Finding the biaxial strain in the (10-10) plane that gives ZrMoN2 (P-6m2) a wanted in-plane stress

Question: at what biaxial strain in the (10-10) plane is the in-plane stress of ZrMoN2 (P-6m2) equal to -10.8 GPa, within 1.0 GPa? Method: PBEsol calculations with VASP. The choice is limited to -2, -1, +1 and +2 %, the only settings at which runs can be made.

Start with +1 %: the result is 4.9 GPa.

The current value is too high. Since more stretching needs more tensile stress, we choose -2 %, and the result is -11.0 GPa.

That is close enough to the target of -10.8 GPa, and we are done after two runs.